**Tuning the volume per atom of Sr2HfTiO6 (Amm2) by strain along [100] under uniaxial stress**

I now ask what strain along [100] under uniaxial stress brings the volume per atom of Sr2HfTiO6 (Amm2) to 12.923 Å³, allowing a tolerance of 0.010 Å³. To find out, I carried out a series of r2SCAN calculations in VASP. The available data are limited to the settings -2.4, -1.2, 0, +1.2 and +2.4 %.

At 0 %, the starting point, the result is 13.052 Å³. The search has so far produced a value that is too high. As stretching a crystal usually gives it more volume, the setting to try next is −2.4 %. Its result is 12.930 Å³. This lies within the tolerance of the target, so I end the search here, after two runs.